## Which of the crystals of space group I-4 has the required band gap?

Worked exercise: from a list of 12 crystals of space group I-4, identify one with a band gap of 6.06 eV, give or take 0.20 eV. The calculations use revTPSS in VASP and are done one by one. It should be borne in mind that the atomic positions and cell shapes come from a prior relaxation with PBEsol.

The mean atomic mass of each candidate is already known and is given in the table below.

```
candidate,mean atomic mass (u)
ScAl2InN4,33.72
AlPO4,20.33
BiAsO4,57.98
HfZnCu2S4,62.40
MgCdGe2P4,50.73
BaMo2PbO8,55.37
SrZrRuPbO6,58.31
AlAsO4,27.65
SiGe5N8,35.95
TiZnCu2Se4,69.53
MgSi2GeN4,26.14
Al2AsPO8,23.99
```

Previous results for crystals of space group I-4 suggest that a higher mean atomic mass generally accompanies a smaller band gap. The choice of candidate is guided by this. The first candidate is HfZnCu2S4, whose band gap comes out at 1.38 eV. Since the value is too low, we choose AlPO4, with a lower mean atomic mass of 20.33 u, and obtain 6.12 eV. That matches the target of 6.06 eV, so this crystal is the one sought.